### The density of Ca2PI (R-3m) as the share of P replaced by As is varied

In this exercise we ask at which share of P replaced by As the density of Ca2PI (R-3m) reaches 3.69 g/cm³, within 0.03 g/cm³. We answer the question with PET-OMAD-S calculations in UPET. You are limited to the settings 0, 33.3, 66.7 and 100 %, and no runs can be made at values in between.

The first calculation, at 66.7 %, yields 3.78 g/cm³. The value lies above the target. Since one run does not show the direction, we try 0 % next, which gives 3.46 g/cm³.

A linear estimate from the last two runs puts the target at roughly 48 %. The nearest setting available is 33.3 %, which gives 3.62 g/cm³. No available setting meets the target of 3.69 g/cm³. It lies between the results for the neighbouring settings 33.3 % and 66.7 %, yet both miss it by more than the tolerance allows. Of these, 33.3 % comes closest with 3.62 g/cm³, while linear interpolation between them places the target at roughly 48 %.